The objective is a formation energy of -0.394 eV/atom for AlMoGe (P3_212), to within 0.008 eV/atom, by adjusting the share of Ge replaced by Si. Each run is a PBE calculation in CP2K. Only the following settings can be evaluated: 0, 33.3, 66.7 and 100 %.

The first run, at 66.7 %, gives -0.335 eV/atom. This is above the target. As a single run does not show in which direction to move, a second run is made at 33.3 %. It gives -0.282 eV/atom. The step proved to be in the wrong direction. A run at 100 %, on the opposite side, yields -0.393 eV/atom. The result is close enough to the target, and the search stops after three runs.